Using GPAW 26.7.0 with LDA, several runs were made to find the share of Pb replaced by Hg at which PbF2 (fluorite) has a density of 8.4 g/cm³, allowing a difference of 0.1 g/cm³. Calculations can only be carried out at the following settings: 0, 25, 50, 75 and 100 %.

The first run, at 75 %, gives 9.4 g/cm³.

This is too high, and one run alone does not show which way to go, so a second run is made at 100 %. It gives 9.7 g/cm³.

The result is further from the target than before. The next run is therefore at 50 %, on the other side, and gives 9.1 g/cm³.

The result is closer but still short of the target, so the next run is at 25 %, further in the same direction. It gives 8.7 g/cm³.

Drawing a straight line through the last two results puts the target at about 6 %. The closest available setting is 0 %, and there the value is 8.3 g/cm³.

This is within the tolerance of the target, so the search ends here.